## Which pressure gives NiSi2 (fluorite) the wanted minimum optical phonon frequency

I looked for the pressure that brings the minimum optical phonon frequency of NiSi2 (fluorite) to 332 cm⁻¹, within 3 cm⁻¹, using PET-OMAD-S in UPET and trying one setting after another. I should add that I can only run the calculations at 0, 4, 8, 12 and 16 GPa and at nothing in between.

My starting point was 0 GPa, and the result there was 313 cm⁻¹. Since the starting run sat at the extreme end of the range and its result was already too low, the search could only move the other way. I tried 8 GPa next and got 345 cm⁻¹. From a linear estimate based on the last two runs, the target should lie near 4.8 GPa, so I went to the nearest available setting, 4 GPa, and got 331 cm⁻¹. Since this lies within the tolerance, the search was complete after three runs.